This search looks for the biaxial strain in the (001) plane that gives ZnFeTe2 (P-4m2) a maximum atomic spin moment of 2.799 μB ± 0.005 μB. The runs are made with rev-vdW-DF2 in VASP 6.6.1. Runs are possible only at 0, +1.2, +2.4 and +3.6 %.

A first calculation at 0 % yields 2.694 μB. The first run used a setting at one end of the range. Its value was too low. Only settings on one side remain. The next run uses +2.4 %. It gives 2.765 μB. Joined by a straight line, the last two runs reach the target at about +3.5 %. So the next run is at +3.6 %, the nearest setting available. It gives 2.796 μB. This is within the tolerance of the target. The search ends with three runs in total.